**CsY2AsC (P4mm): the biaxial strain in the (001) plane needed for a target in-plane stress**

At which biaxial strain in the (001) plane does the in-plane stress of CsY2AsC (P4mm) reach 0.75 GPa, within 0.09 GPa? PBE calculations in VASP 6.6.1 answer this. No setting other than -1, -0.5, +0.5 and +1 % can be run.

A first calculation at +1 % returns 0.92 GPa. So far the result is too high. Because more stretching needs more tensile stress, the search moves to -0.5 %. The result there is -0.47 GPa. Since the target falls between the values at -0.5 % and +1 %, the run at +0.5 %, between them, comes next and gives 0.47 GPa. No setting meets the tolerance. The results for +0.5 % and +1 % bracket the target of 0.75 GPa, but neither lies within tolerance. The closest is +1 %, at 0.92 GPa. A straight line between the two results reaches 0.75 GPa at about +0.81 %.